### The biaxial strain in the (001) plane at which FeGe (P2_13) reaches a chosen volume per atom

Using PBEsol as run in the unnamed code, calculations are performed for FeGe (P2_13) at several values of the biaxial strain in the (001) plane until its volume per atom lies within 0.030 Å³ of 12.143 Å³. Runs can be carried out only at 0, +1.5, +3 and +4.5 %, so the answer has to be found among these settings.

At +4.5 %, the first run gives a value of 12.818 Å³. Stretching a crystal usually gives it more volume, as is known from physics. With the current value too high, this fixes the side on which the next setting lies, and +1.5 % was therefore run. Its result was 12.350 Å³.

The last two runs define a straight line that crosses the target at about +0.2 %. Of the available settings, 0 % is closest, and it yields 12.139 Å³. This is within the tolerance, and the search ends here after three runs.